Target: a density of states at the Fermi level of 0.280 states/eV per atom, with a tolerance of 0.020 states/eV per atom. Candidates: 8 crystals of space group Amm2. Each is calculated in turn with PBE in SIESTA. The candidates and their mean nearest-neighbour distance, as found in earlier calculations, are these:

| candidate | mean nearest-neighbour distance (Å) |
|---|---|
| Hf3Ti3Al2Ni | 2.69 |
| Hf3Ti3Al2Au | 2.79 |
| TiTaGe2 | 2.74 |
| Au4SnPbP4 | 2.42 |
| Au4SiPbP4 | 2.39 |
| TiNbGe2 | 2.75 |
| Hf3Ti3Al2Pt | 2.76 |
| Au4GePbP4 | 2.39 |

For crystals of space group Amm2, earlier results show that the density of states at the Fermi level is mostly higher where the mean nearest-neighbour distance is larger. We let this guide the search.

Candidate one: Hf3Ti3Al2Pt. Result: 0.953 states/eV per atom. The value is above the target. A smaller mean nearest-neighbour distance is therefore sought, and Au4SiPbP4 (2.39 Å) is calculated next, giving 0.292 states/eV per atom. That matches the target within the tolerance. This crystal is the one we were looking for.